The target is a mean nearest-neighbour distance of 1.937 Å for MgCdCo4O8 (F-43m), with a tolerance of 0.001 Å. The setting to be varied is the biaxial strain in the (110) plane. All runs use PBE in VASP. Calculations are available only at the following settings: -1.5, -0.75, 0, +0.75 and +1.5 %.

The search starts at 0 %, which gives 1.951 Å.

So far the result is too high. It is known that stretching a crystal usually moves its atoms apart. The search therefore moves to -1.5 %. The value there is 1.937 Å. The target of 1.937 Å is thus met. The search required two runs.